The task is to find, among 10 films with (010) faces, one whose density of states near the Fermi level is 0.46 states/eV per atom within 0.01 states/eV per atom. Calculations use PW91 in SIESTA 5.4.2, one crystal at a time. The mean nearest-neighbour distance of each candidate, known from earlier calculations:

\begin{tabular}{lrrr}
\hline
candidate & crystal structure & film & mean nearest-neighbour distance (Å) \\
\hline
CoAuSi2(010) & Pmn2\_1 & 11.0 Å & 2.36 \\
V3Ga(010) & Cmmm & 6.2 Å & 2.58 \\
Ti2TaSi2Ge(010) & – & 8 Å, Ta at the surface & 2.52 \\
TiSiGe(010) & – & 8 Å, Ge at the surface & 2.53 \\
NiIrGe2(010) & P2\_1/m & 5.4 Å & 2.42 \\
PtIrSi2(010) & P2\_1/m & 7.1 Å & 2.38 \\
TiPdSi2(010) & Pmn2\_1 & 11.8 Å & 2.52 \\
YPt(010) & Pnma & 6.7 Å & 2.85 \\
Ti2Si2GeC(010) & – & 8 Å, C at the surface & 2.35 \\
RuWO4(010) & Cmmm & 10.3 Å & 1.96 \\
\hline
\end{tabular}

Among films with (010) faces, a larger mean nearest-neighbour distance has mostly gone with a higher density of states near the Fermi level in earlier results, and the choice follows this.

The first candidate is CoAuSi2(010). Its density of states near the Fermi level comes out at 0.38 states/eV per atom.

That is too low, so a crystal with a larger mean nearest-neighbour distance is next: NiIrGe2(010), at 2.42 Å. It gives 0.53 states/eV per atom.

A straight line through the last two results puts the target at a mean nearest-neighbour distance of about 2.39 Å. Of those left, PtIrSi2(010) comes nearest (2.38 Å) and gives 0.46 states/eV per atom.

The match to 0.46 states/eV per atom identifies this crystal as the one sought. Three runs were made in all.